## Screening crystals that contain oxygen by band gap

Problem: which of 9 crystals that contain oxygen has a band gap of 5.7 eV, within 0.2 eV? The band gap is calculated with PBEsol+D3(BJ) in Quantum ESPRESSO, one candidate at a time.

From earlier calculations, the mean nearest-neighbour distance of every candidate is known. The values are:

```
candidate	structure	mean nearest-neighbour distance (Å)
SrO	rock salt	2.538
HgO	I4/mmm	2.403
BPO4	I-4	1.477
BaO2	I4/mmm	1.862
CaCuO2	P4/mmm	2.036
N2O	Pnma	1.153
Cd4SiGeO8	P3m1	1.871
SiO2	Ama2	1.619
SrGeO3	cubic perovskite	2.047
```

Among crystals that contain oxygen, a larger mean nearest-neighbour distance has mostly gone with a smaller band gap in earlier results. The search uses this as a guide.

We start with SrO. The result is 3.2 eV. Too low. Next is a crystal with a smaller mean nearest-neighbour distance, namely SrGeO3 (2.047 Å), which gives 0.5 eV. For SrGeO3, the value moved away from the target. This shows that the mean nearest-neighbour distance is not the only factor. We continue. Since the value is below the target, we move to a smaller mean nearest-neighbour distance and take N2O, whose mean nearest-neighbour distance is 1.153 Å. The result is 5.8 eV. This crystal meets the target 5.7 eV within the tolerance, so it is the one sought. The search ends after three runs.